Tuning the density of CdS (zinc blende) through the strain along [001] under uniaxial stress

To find the strain along [001] under uniaxial stress at which CdS (zinc blende) attains a density of 4.831 g/cm³, within 0.007 g/cm³, we performed a series of Stillinger-Weber calculations with LAMMPS. Since runs are possible only at -3, -1.5, 0, +1.5 and +3 %, the answer is restricted to these values.

The search started from +3 %, which gives a value of 4.759 g/cm³. It is known that stretching a crystal usually lowers its density. As the current result was too low, this pointed to +1.5 % as the next setting, and the run there gave 4.795 g/cm³. The straight line defined by the last two results crosses the target at approximately 0.0 %, so the next run was made at 0 %, the nearest available setting. It yields 4.830 g/cm³. This is close enough to the target of 4.831 g/cm³ to fall within the tolerance, which ended the search.